## Search among crystals that contain aluminium for a specified value of the formation energy

Which of 10 crystals that contain aluminium has a formation energy of -0.4631 eV/atom, to within 0.0400 eV/atom, is determined by calculating one candidate after another with PBE in Quantum ESPRESSO. The candidates are listed below together with their mean nearest-neighbour distance, taken from earlier calculations.

```
candidate   structure  mean nearest-neighbour distance (Å)
AlCu           P4/nmm                                 2.56
AlGaSbAs          R3m                                 2.54
AlCuSeO           R3m                                 2.04
TaAlN2          P-3m1                                 2.10
Zn2Al5           C2/m                                 2.81
AlF3        ReO3 type                                 1.82
AlGaPN           Pmm2                                 2.08
Al4SbAs2P          Cm                                 2.46
Al5SbAs3P        Imm2                                 2.49
AlGaIn2As4       P3m1                                 2.55
```

Among crystals that contain aluminium, earlier results indicate that the formation energy is mostly higher where the mean nearest-neighbour distance is larger. This trend was used in selecting candidates.

For AlGaIn2As4, the first candidate, the formation energy is calculated to be -0.2918 eV/atom.

Since the value is too high, the search moves to a smaller mean nearest-neighbour distance. For Al5SbAs3P, with 2.49 Å, -0.4256 eV/atom is obtained.

This is within the tolerance of the target, -0.4631 eV/atom, and this crystal is therefore identified as the one sought. The search ended after two runs.